It is to be determined which of 13 crystals of space group Fmmm that contain tungsten reaches a bulk modulus of 284.61 GPa, with a tolerance of 4.00 GPa. The calculations are run one candidate at a time in LAMMPS, with EAM. For reference, volume per atom is listed below for all candidates, taken from calculations made earlier.

```
candidate  volume per atom (Å³)
AgW6                      16.25
WMo6                      15.69
Ti2W5                     16.35
TiW6                      16.09
Ta6W                      17.64
W6Mo                      15.85
AlW6                      16.21
Ti3W4                     16.59
TaW6                      16.10
TaW4                      16.20
W5Mo2                     15.81
AgW4                      16.42
Ta2WMo2                   16.56
```

The candidates were chosen with the help of a trend seen in earlier results for crystals of space group Fmmm that contain tungsten: where the volume per atom is larger, the bulk modulus is mostly lower.

For TaW6, the first candidate, a bulk modulus of 290.24 GPa is calculated. The value lies above the target, and a candidate with a larger volume per atom is taken: TaW4 (16.20 Å³), which gives 282.84 GPa. This crystal is therefore the one that was sought, and the search ends after two runs.